Out of 12 crystals that contain indium, the aim was to find one with a maximum atomic spin moment of 3.92 μB, allowing 0.30 μB. Candidates were calculated one after another with PBE+U in VASP.

Before the search, we gathered the volume per atom of each candidate from earlier calculations:

| candidate | volume per atom (Å³) |
|---|---|
| V2In4O7 (P-3m1) | 18.5 |
| EuAl3In (Imma) | 22.3 |
| Mn4Al2In3O14 (P321) | 11.8 |
| In2CoO4 (spinel) | 13.2 |
| Eu2InTl2 (Pbam) | 33.4 |
| Zn3InFeO6 (Cm) | 12.4 |
| GdIn2Cu9 (P4/mbm) | 15.1 |
| Gd2InAg2 (P4/mbm) | 25.0 |
| Eu2In8Ir (P4/mmm) | 25.7 |
| MnAlInO4 (Imma) | 11.9 |
| VInO4 (Cmcm) | 14.3 |
| GdIn4Co9 (I4/mcm) | 15.4 |

Earlier data on crystals that contain indium showed a larger volume per atom mostly paired with a larger maximum atomic spin moment. The next candidate was chosen with this in mind.

The search started with GdIn2Cu9. Its maximum atomic spin moment was 6.93 μB.

Being too high, the result led to the choice of Mn4Al2In3O14, a crystal with a smaller volume per atom of 11.8 Å³, which yielded 3.87 μB.

This crystal met the target within the tolerance, and the search ended after two runs.